## Adjusting the biaxial strain in the (0001) plane to obtain a chosen density for GaIn2BiP2 (P3m1)

To find the biaxial strain in the (0001) plane at which GaIn2BiP2 (P3m1) has a density of 5.825 g/cm³, within 0.006 g/cm³, a series of PBEsol calculations was run in VASP. Only the settings -1.5, -1, -0.5 and 0 % were available for the runs.

At 0 %, the first calculation gives a value of 5.786 g/cm³. At this point the result is too low. It is known that stretching a crystal usually lowers its density. This points the search toward −0.5 %, where the value is 5.827 g/cm³. The value is close enough to the target, and the search ends after two runs. By interpolation between the results, a value of exactly 5.825 g/cm³ corresponds to about −0.476 %.